To find the strain along [001] under uniaxial stress giving NiSe (P4_2/mmc) a transverse strain of -0.755 % (tolerance 0.200 %), a series of PBEsol calculations was carried out in SIESTA. Results can only be obtained for -3, -1.5, +1.5 and +3 %.

A first run at -1.5 % yields 0.808 %. At this stage the result is too high. It is known that a crystal that is stretched in one direction usually shrinks across it, so the search moved to +1.5 %, which gave -0.868 %. The result is within the tolerance, and no further runs are needed.